We want the density of MgSe (rock salt) to come to 4.73 g/cm³, give or take 0.03 g/cm³, and we look for the share of Se replaced by Te that does this. Each run is a PBEsol calculation in the unnamed plane-wave code. The available settings are 0, 16.7, 66.7, 83.3 and 100 %, and no others can be used for a run.

We begin with 100 %, which gives 4.90 g/cm³. The first run used a setting at one end of the range, and its value came out too high. That leaves only settings on one side, so the next run uses 66.7 %, which gives 4.71 g/cm³. With this, we are within the tolerance of the target, and no further runs are needed.